Finding the thickness of a film with (11-20) faces that gives LiGaS2 (P3m1) the wanted band gap

I looked for the thickness of a film with (11-20) faces that brings the band gap of LiGaS2 (P3m1) to 5.00 eV, within 0.09 eV, using PBE0@PBE in GPAW 26.7.0. The atomic positions and cells were relaxed with PBEsol first, and the calculations here were run on those structures. We can only run at 3.8, 7.6, 11.4 and 15.2 Å, which means the closest match among those is the best we can report.

The first run, at 7.6 Å, gives 3.86 eV. The value is below the target, but a single run doesn't show the direction. A second run at 11.4 Å gives 3.45 eV. That moved the wrong way, so the next run is on the other side, at 3.8 Å. It gives 5.06 eV. This one is inside the tolerance, which ends the search.

All of the runs mentioned so far are collected here, oldest first:

```
thickness (Å)  band gap (eV)
7.6                     3.86
11.4                    3.45
3.8                     5.06
```